The pressure required for MgGeN2 (P3m1) to have a band gap of 0.824 eV, within a tolerance of 0.010 eV, is found through a series of r2SCAN calculations in GPAW. All structures had been relaxed with PBEsol prior to the calculations reported here. Runs can be carried out at 0, 2, 4, 6 and 8 GPa, and at no other setting.

The search begins at 0 GPa, where the result is 0.604 eV. The value from the first run, made at the end of the available range, is too low. The search accordingly moves to the settings that remain on one side, beginning with 2 GPa, which gives 0.678 eV.

A straight line through the last two runs reaches the target at about 5.9 GPa. The nearest available setting is 6 GPa, which gives 0.821 eV. The result therefore matches the target of 0.824 eV within the tolerance, and no further runs are needed.